For In3AsP2 (Cm), the share of In replaced by Ru is to be found at which the distance to the site's neighbours equals 2.3327 Å to within 0.0008 Å. The question is answered by calculations with PET-OMat-S, using UPET 0.3.1. No settings other than 0, 5.56, 8.33 and 16.67 % were considered in the calculations.

The first run, at 8.33 %, gives 2.3349 Å.

The result lies above the target. To find the direction, a second run is performed at 16.67 %, which yields 2.3329 Å.

The target 2.3327 Å is thereby reached within the tolerance, and no further runs were made.